### A target minimum direct gap among crystals that contain chlorine

Let's search 12 crystals that contain chlorine for one whose minimum direct gap comes to 5.2 eV, within 0.2 eV, calculating one candidate at a time with PBEsol in VASP.

Earlier calculations have the formation energy for all the candidates, listed below.

```
candidate    structure  formation energy (eV/atom)
Cd2H2BrClO2       P3m1                       -1.11
ZnAg6Cl8         Fm-3m                       -0.56
CsRbAgAsCl6      F-43m                       -1.25
KICl2             R-3m                       -1.15
Tl2AgBiCl6       Fm-3m                       -0.86
CsCl         CsCl type                       -2.00
CsMgCl3           R-3m                       -2.02
FePCl           Pmn2_1                       -0.50
RbBa2PCl2        P-6m2                       -1.69
Cs2Pb2Br5Cl       Fmm2                       -1.44
K2PtCl4         P4/mmm                       -1.38
Cs5Br2Cl3         Cmmm                       -1.95
```

We can lean on earlier results here. For crystals that contain chlorine, a higher formation energy mostly comes with a smaller minimum direct gap.

First up is FePCl, at 0.6 eV.

Below the target. Next is CsCl, whose formation energy is lower at -2.00 eV/atom, giving 5.2 eV.

So the search is over, since this crystal is the one being looked for.